We looked for the shear strain between [001] and [110] at which the minimum direct gap of Li4Br3Cl (Pm-3m) comes to 6.29 eV, give or take 0.01 eV. All runs were done with HSE06@PBE in GPAW. The structures used here come from an earlier relaxation with PBE. We only have calculations at 0, +1.12, +2.25 and +3.38 %, so those are the settings to choose from.

A first calculation at 0 % comes out at 6.33 eV.

An extreme setting was tried first. The value there is too high. Only one direction is left open. Setting +1.12 % is run next. It yields 6.29 eV.

It is within the tolerance, so the search is done after two runs.